For BiSb3Te3Se3 (single layer), the biaxial strain in its plane was varied to bring the band gap to 0.646 eV, within 0.010 eV. Each run was a PBEsol calculation in VASP 6.6.1. Because runs were possible at -1.2, 0, +1.2 and +2.4 % only, the search was restricted to this set of settings.

The search began at 0 %, with a result of 0.582 eV. The value was below the target. Since one run could not show the direction, a second run was made at −1.2 %, which gave 0.652 eV. This result was close enough to the target of 0.646 eV, and the search was stopped after two runs.